Here is the question. At which biaxial strain in the (0001) plane does the density of states near the Fermi level of IrSn (NiAs type) reach 0.43 states/eV per atom, within 0.01 states/eV per atom? We answer it with PBE calculations in VASP. There are runs at -1.6, -0.8, 0, +0.8 and +1.6 %. Those are the only settings we can use.

First try: 0 %. That gives 0.40 states/eV per atom. This falls short. One run cannot show the direction, so we check +0.8 %. It gives 0.43 states/eV per atom. This is close enough to 0.43 states/eV per atom. We are done, after two runs.